## On the choice of strain along [1-100] under uniaxial stress that gives BaSrMn2O6 (P-6m2) a desired uniaxial stress

We ask what strain along [1-100] under uniaxial stress brings the uniaxial stress of BaSrMn2O6 (P-6m2) to 1.59 GPa, allowing a deviation of 0.30 GPa. The answer is sought through calculations with MACE-MPA-0 in MACE. The calculations, however, can be carried out only at the settings -2.4, -1.2, +1.2 and +2.4 %, and the answer must therefore be sought among these values.

The search opens with a run at +2.4 %, which gives 2.89 GPa. It is known that more stretching needs more tensile stress. With the current value too high, this fixes the side on which the search must continue, and the run with −1.2 % returned −1.64 GPa.

A linear estimate from the last two results places the target at about +1.4 %, so the next run is made at +1.2 %, the closest setting available, and gives 1.52 GPa. The value is within the tolerance, so the search stops at this point.